## Searching crystals of space group P3m1 for a wanted elastic constant C12

Using LAMMPS with EAM, I went through 11 crystals of space group P3m1 one at a time to find one with an elastic constant C12 of 123.6 GPa, within 3.0 GPa.

Earlier calculations give the volume per atom of every candidate, listed below.

| candidate | volume per atom (Å³) |
|---|---|
| Ti2CuAg | 16.54 |
| Fe2Co5Pt3 | 12.54 |
| NiPd | 13.18 |
| Co3NiCu8Ag4 | 13.29 |
| Al2Cu3Ag | 14.54 |
| Co10NiCu | 11.17 |
| Fe2Co5Pd3 | 12.50 |
| CoNiCu | 11.26 |
| TaCoW | 15.27 |
| Fe2Co5Ni3 | 11.12 |
| Ti2TaCo8Mo | 13.03 |

Past results on crystals of space group P3m1 point one way. A larger volume per atom usually comes with a lower elastic constant C12, and that helps decide what to try.

1. I started with Fe2Co5Pd3, which gives an elastic constant C12 of 152.5 GPa.
2. That's too high, so next is a crystal with a larger volume per atom: Al2Cu3Ag, at 14.54 Å³. It gives 88.2 GPa.
3. A straight line through the last two results puts the target at a volume per atom of about 13.42 Å³. Among the remaining candidates, Co3NiCu8Ag4 comes nearest, at 13.29 Å³. It gives 111.7 GPa.
4. The last two results, joined by a straight line, point to a volume per atom of about 12.66 Å³. Among the candidates left, Fe2Co5Pt3 is nearest, with 12.54 Å³, and gives 170.7 GPa.
5. A linear estimate from the two most recent results suggests a volume per atom of approximately 13.14 Å³. The nearest remaining candidate is NiPd, with 13.18 Å³, which yields 121.9 GPa.

NiPd meets the target of 123.6 GPa with 121.9 GPa, after five runs.